Which of 10 crystals that contain zinc has a band gap of 2.7 eV, within 0.1 eV? We calculate the band gap with HSE06@PBE in GPAW, one candidate at a time. For the structure relaxation, PBE was used, which is not the method behind the values shown here. The table below lists the mean atomic mass of each candidate, which is already known.

\begin{tabular}{lr}
\hline
candidate & mean atomic mass (u) \\
\hline
Zn5Te2SeS2 (C222) & 72.5 \\
MgZnIn4O8 (F-43m) & 48.4 \\
YZnAsO (P4/nmm) & 61.3 \\
Cs2LaYZn2Te6 (C2/m) & 115.8 \\
ZnCd5Se5S (Pm) & 87.9 \\
Zn3HgS4 (P3m1) & 65.6 \\
ZnAlTlO4 (R3m) & 51.5 \\
Zn2Pb4Te5Se (Pm) & 139.7 \\
Zn3CdSe2S2 (P3m1) & 66.3 \\
Mg2ZnGeO4 (P2/m) & 31.3 \\
\hline
\end{tabular}

Among crystals that contain zinc, earlier results suggest that the band gap is mostly smaller when the mean atomic mass is higher. The search makes use of this trend.

1. The first candidate is Cs2LaYZn2Te6, with a band gap of 2.2 eV.
2. Since the result is below the target, we look for a lower mean atomic mass. Zn5Te2SeS2, at 72.5 u, gives 1.8 eV.
3. For Zn5Te2SeS2, the value moved away from the target, contrary to the rule of thumb. This shows that the mean atomic mass does not decide everything, and we continue. Since the result is below the target, we look for a lower mean atomic mass. Mg2ZnGeO4, at 31.3 u, gives 2.7 eV.

The search ends here, as this crystal matches what we were looking for.